## Finding the share of Si replaced by Ge that gives Si3N4 (I-43d) a target volume per atom

The aim of this search is to find the share of Si replaced by Ge at which the volume per atom of Si3N4 (I-43d) reaches 10.0 Å³, within 0.1 Å³. Each run is a PBEsol calculation in GPAW 26.7.0. Only the settings 0, 16.7, 66.7, 83.3 and 100 % can be computed.

The starting point is 0 %, and the result there is 9.7 Å³. With the first run at the edge of the available settings already too low, the search can only continue in one direction. It proceeds to 16.7 %, where the result is 10.0 Å³. This value matches 10.0 Å³ within the tolerance, which ends the search.